Finding the strain along [010] under uniaxial stress at which Sc4AlGaIn2N8 (Cm) reaches a target density

For Sc4AlGaIn2N8 (Cm), the aim is to find the strain along [010] under uniaxial stress at which the density comes to 5.809 g/cm³, within 0.009 g/cm³, using MACE-MPA-0+D3(BJ) calculations in MACE. Within this work, runs are possible at 0, +1.5, +3 and +4.5 % and at no other settings.

The first run, at 0 %, gives 5.835 g/cm³. It is known that stretching a crystal usually lowers its density. With the present value too high, the next run therefore uses +3 %, which yields 5.744 g/cm³. A straight line through the last two runs reaches the target at about +0.9 %. The nearest available setting is +1.5 %, and it gives 5.790 g/cm³. No setting reaches the target. The neighbouring settings 0 % and +1.5 % give results on either side of 5.809 g/cm³, but neither lies within the tolerance. The closer of the two is +1.5 %, with 5.790 g/cm³. A straight line between the two results reaches the target at about +0.9 %.